Searching films with (100) faces for a given work function

There are 9 films with (100) faces to choose from. We look for one with a work function of 4.39 eV, within 0.02 eV, calculating one candidate at a time with PBEsol in VASP 6.6.1.

The table below lists the mean nearest-neighbour distance of each candidate, as known from earlier calculations.

```
candidate	crystal structure	film	mean nearest-neighbour distance (Å)
LaTiSi2(100)	Pmn2_1	5.6 Å	2.6043
Au4IN(100)	I-4m2	14.4 Å	2.1883
Al2NiPt(100)	P2_1	9.5 Å	2.4539
InNi2Bi(100)	Pmn2_1	8.1 Å	2.5551
TaWN2(100)	Imm2	5.8 Å	2.0895
SrCu2Sb2(100)	P4/nmm	9.0 Å	2.7059
ZnCu2(100)	I4/mmm	6.6 Å	2.4636
TaNb(100)	P2_1/m	8.4 Å	2.6942
Al2NiCu(100)	Imm2	5.5 Å	2.3764
```

Among films with (100) faces, a larger mean nearest-neighbour distance has in earlier results mostly gone together with a smaller work function. The search draws on this tendency.

We begin with Al2NiCu(100), which gives 4.05 eV. The value lies below the target. A smaller mean nearest-neighbour distance is called for, and Au4IN(100), at 2.1883 Å, gives 4.38 eV. This meets the target of 4.39 eV within the tolerance. The crystal sought has been found after two runs.